**Solving for the share of P replaced by As at which Be2SiGeP4 (I-4) reaches a target density**

At which share of P replaced by As does the density of Be2SiGeP4 (I-4) come to 4.512 g/cm³, within 0.080 g/cm³? We answer this with HSE06 calculations in VASP. The available settings are 0, 25, 50, 75 and 100 %. No others can be used.

At 50 %, the first run yields 3.806 g/cm³. The value is too low. With one run, the direction is unclear. We add a run at 25 %, with result 3.405 g/cm³. A straight line through the last two runs reaches the target at about 94 %. The nearest available setting is 100 %. It gives 4.517 g/cm³. 4.517 g/cm³ is close enough to 4.512 g/cm³. The search ends at 100 %, after three runs.